Which of 8 crystals that contain aluminium has a maximum zone-centre phonon frequency without LO shift of 608 cm⁻¹, within 4 cm⁻¹? We calculate the maximum zone-centre phonon frequency without LO shift for one candidate at a time, with PET-MAD-S 1.6 in UPET 0.3.1.

We already have the bulk modulus for all candidates from earlier calculations. They are listed below.

```
candidate,structure,bulk modulus (GPa)
AlMoC,P31m,201.34
TiNbAlC,P6_3mc,154.88
Al2Ga2SbAs3,Amm2,63.09
ScAlGa2N4,P-42m,179.00
Al2In4As3N3,P3m1,87.88
Al3Ga3As5N,Pm,75.51
YAlIn2N4,Cm,138.19
Ta5AlC6,Pmmm,273.70
```

The bulk modulus helps us here. In earlier results for crystals that contain aluminium, crystals with a higher bulk modulus mostly also had a higher maximum zone-centre phonon frequency without LO shift.

We start with Al2In4As3N3. The result is 748 cm⁻¹. The result is too high. A crystal with a lower bulk modulus should help. We choose Al2Ga2SbAs3, at 63.09 GPa, and get 358 cm⁻¹. Linear estimate puts the bulk modulus at about 78.98 GPa, so Al3Ga3As5N (75.51 GPa) is next. It gives 610 cm⁻¹. This is the crystal we want. It took three runs to find it.